Using r2SCAN as run in the unnamed plane-wave code, calculations are performed for Cd5Se2S3 (R3m) at several values of the biaxial strain in the (0001) plane until its mean nearest-neighbour distance lies within 0.0010 Å of 2.5803 Å. It should be kept in mind that the runs are restricted to the settings -1, 0, +1 and +2 %.

The first calculation, at 0 %, gives 2.5655 Å. So far the value is too low. Since stretching a crystal usually moves its atoms apart, the next setting should lie on the side that corrects this, and +1 % was chosen. It gave 2.5727 Å.

A linear estimate from the last two points puts the target at roughly +2.1 %. The next run is therefore made at +2 %, the nearest available setting, and gives 2.5796 Å. This is within the tolerance, and the search ends here after three runs.